### Search over pressure for a target Grüneisen parameter of GaAs (zinc blende)

Using PET-OMAD-S in UPET, I searched for the pressure at which GaAs (zinc blende) has a Grüneisen parameter of 0.63, within 0.02. Only the settings 0, 2, 4 and 8 GPa are open to calculation here.

A first calculation at 4 GPa gives 0.57. That is too low, and one run does not show which way to go, so I made a second run at 0 GPa. It gives 0.70. Taking the last two runs and joining them by a straight line gives about 2.2 GPa for the target. Running 2 GPa, the closest available, gives 0.64. The result meets the target of 0.63 within the tolerance, so the search ends after three runs.